### A search among crystals that contain carbon for a given density

This search goes through 11 crystals that contain carbon to find one with a density of 6.994 g/cm³ within 0.300 g/cm³. The calculations use PET-OMat-S in UPET 0.3.1, one crystal at a time. The following table lists the candidates together with their known mean atomic mass.

| candidate | structure | mean atomic mass (u) |
|---|---|---|
| Si6GeC5 | Pm | 25.10 |
| CrNiC2O6 | R-3 | 23.07 |
| Lu2FeCoC2 | Pmmm | 81.46 |
| Si6C | R3m | 25.79 |
| ErZrC4 | Pmmm | 51.09 |
| Zn3SiGe2C3S3 | P31m | 41.81 |
| NbCrCN | P4/mmm | 42.73 |
| Hf4C2N | I-4m2 | 107.43 |
| TaSi2Ge2C | Imm2 | 65.73 |
| ZrHf3C2N2 | C2/m | 84.84 |
| PrCu3C2 | P6/mmm | 59.26 |

For crystals that contain carbon, previous results indicate that the density is mostly higher where the mean atomic mass is higher. This trend is used to choose candidates.

The search begins with Zn3SiGe2C3S3. Its calculated density is 4.589 g/cm³. Since the value is too low, the next candidate is PrCu3C2, with a higher mean atomic mass of 59.26 u. Its result is 8.082 g/cm³. From a linear estimate through the last two results, the target lies near a mean atomic mass of 53.82 u. The closest remaining candidate is ErZrC4, at 51.09 u, which gives 8.133 g/cm³. Against expectation, the result for ErZrC4 is further off. The mean atomic mass is only a rough guide, and the search proceeds. To bring the value down, we go to a lower mean atomic mass. The candidate NbCrCN, at 42.73 u, gives 6.791 g/cm³. It matches the target of 6.994 g/cm³ within the tolerance, and the search stops after four runs.